# Finding a chosen substitution energy in one of the point defects in crystals that contain gallium

Which of 12 point defects in crystals that contain gallium has a substitution energy of 2.61 eV, within 0.10 eV? The substitution energy is calculated for one candidate at a time, with MACE-MPA-0+D3(BJ) in MACE 0.3.16.

The change in volume per atom of each candidate is known from earlier calculations. The table below lists them.

| candidate | crystal structure | defect | change in volume (%) |
|---|---|---|---|
| GaIn5As2N4 | P31m | Se-doped, cell of 36 atoms | 0.328 |
| GaIn3S4 | P3m1 | Sn-doped, cell of 32 atoms | -0.008 |
| GaInSeS | R3m | I-doped, cell of 28 atoms | 0.097 |
| Ga5InN6 | P3m1 | Hg-doped, cell of 36 atoms | 2.253 |
| Zn2GaNO2 | Cmc2_1 | Ge-doped, cell of 36 atoms | 0.384 |
| Al2Ga4InSb7 | Cm | Mg-doped, cell of 28 atoms | 1.044 |
| GaAgTe2 | I-42d | Pb-doped, cell of 32 atoms | 2.781 |
| Al2Ga2P3N | C2 | Ge-doped, cell of 32 atoms | 4.319 |
| Ga3AlAs4 | Pm | Fe-doped, cell of 32 atoms | -0.851 |
| Ga2SeS | P-6m2 | Cd-doped, cell of 32 atoms | 1.208 |
| GaAlAs2 | P3m1 | Pb-doped, cell of 48 atoms | 1.046 |
| GaInO3 | R32 | Si-doped, cell of 40 atoms | -1.212 |

Known trend for point defects in crystals that contain gallium: change in volume per atom and substitution energy mostly rise together. The choice of candidates follows this.

The search starts with Mg-doped Al2Ga4InSb7, which gives -0.05 eV. The value is too low, so the search moves to a larger change in volume per atom. Ge-doped Al2Ga2P3N has 4.319 %, and its result is 2.58 eV. This is the crystal that was looked for. The search ends here.